Search over strain along [010] under uniaxial stress for a target volume per atom of NaNO2 (Imm2)

Wanted is the strain along [010] under uniaxial stress at which the volume per atom of NaNO2 (Imm2) comes to 13.601 Å³, give or take 0.007 Å³. The answer comes from calculations with PBE+D3 in Quantum ESPRESSO. Runs are possible only at -1, 0, +1 and +2 %.

The search begins at 0 %, which gives 13.556 Å³. So far the value is too low. It is known that stretching a crystal usually gives it more volume. This points to +2 % as the next setting. The result is 13.622 Å³. The linear estimate from the last two runs is about +1.4 %. The next run uses the nearest available setting, +1 %, and gives 13.587 Å³. No setting meets the target. The target 13.601 Å³ falls between the results for +1 % and +2 %, which are neighbours. Both miss the tolerance. The nearer one is +1 %, at 13.587 Å³. Linear interpolation gives about +1.4 %.